The in-plane stress of Ti3Co3SiGe2 (P-6) as a function of biaxial strain in the (0001) plane: locating a target value

We want to find the biaxial strain in the (0001) plane at which Ti3Co3SiGe2 (P-6) has an in-plane stress of -1.495 GPa, to within 0.300 GPa. The calculations are done with SevenNet-0 in SevenNet 0.13.0. Each run must use one of the settings -2, -1, +1 and +2 %. Other settings are not available.

The starting point is +2 %, with a result of 2.463 GPa. Known from physics: more stretching needs more tensile stress. With the current value too high, the search moves to -1 % and obtains -1.687 GPa. The result is within the tolerance, which completes the search. In total we made two runs.